Exercise: at which share of Al replaced by In does the mean nearest-neighbour distance of AlBN2 (P3m1) reach 1.6877 Å, within 0.0030 Å? Calculations with LDA in GPAW answer this. The search is restricted to 0, 33.3, 66.7 and 100 %, since no other settings can be run.

Start at 0 %: the result is 1.6296 Å. Since the first run sat at the end of the range and came out too low, the search can move in one direction only. Step: 33.3 %, giving 1.6495 Å. By a straight line through the last two runs, the target lies at about 97 %. Running 100 %, the closest available, yields 1.6870 Å. This is within the tolerance, and the search stops here, after three runs.